This search looks for the pressure at which the Drude plasma energy of Mo (bcc) equals 9.54 eV within 0.04 eV. Each run is a PBEsol calculation in VASP 6.6.1. Runs are possible at 0, 5, 10 and 20 GPa, and at no settings outside this list.

The first run, at 0 GPa, gives 8.84 eV. Run one was made at the extreme setting and fell short of the target. With the remaining settings all on one side, 5 GPa came next. Its result was 9.03 eV.

A linear estimate from the last two runs puts the target near 18.4 GPa, so I run at 20 GPa, the closest setting available. It gives 9.55 eV. That is within the tolerance, so the search stops here.